### Search among crystals of space group R-3m for a target mean nearest-neighbour distance

The task is to pick out, from 11 crystals of space group R-3m, a crystal whose mean nearest-neighbour distance is 2.1167 Å within 0.0400 Å. Candidates are run one after another with HSE06 in the unnamed code. Each candidate's mean atomic mass, known beforehand, is listed below.

| candidate | mean atomic mass (u) |
|---|---|
| AlCuS2 | 38.7 |
| NbAgN2 | 57.2 |
| InCuSe2 | 84.1 |
| Mn4C3O | 34.0 |
| Sn2Pb3S5 | 101.9 |
| GaCuO2 | 41.3 |
| BaReF6 | 54.7 |
| CsIBr2 | 104.9 |
| NbIn | 103.9 |
| CoPdO2 | 49.3 |
| Zn2InN | 64.9 |

For crystals of space group R-3m, a higher mean atomic mass has mostly gone with a larger mean nearest-neighbour distance in earlier results. This guides the choice here.

Run 1: CsIBr2, with a mean nearest-neighbour distance of 2.9888 Å. Too high, so next a crystal with a lower mean atomic mass: CoPdO2 (mean atomic mass 49.3 u), which gives 1.9126 Å. The last two results, joined by a straight line, meet the target at a mean atomic mass of about 59.8 u. Of the remaining crystals, NbAgN2 (57.2 u) is closest. It gives 2.0898 Å. This crystal meets the target of 2.1167 Å. Search ended after three runs.